### Adjusting biaxial strain in the (001) plane to reach a chosen volume per atom for MgO (rock salt)

The question is at what biaxial strain in the (001) plane the volume per atom of MgO (rock salt) reaches 9.64 Å³, to within 0.02 Å³. It is answered by calculations with PBEsol in SIESTA. We can run at -1.6, -0.8, 0, +0.8 and +1.6 % and at no other settings.

The first run, at 0 %, gives 9.51 Å³.

+0.8 % was chosen next because stretching a crystal usually gives it more volume and the last value was too low. It comes out at 9.63 Å³. Inside the tolerance, so no further runs are needed. Two runs in all.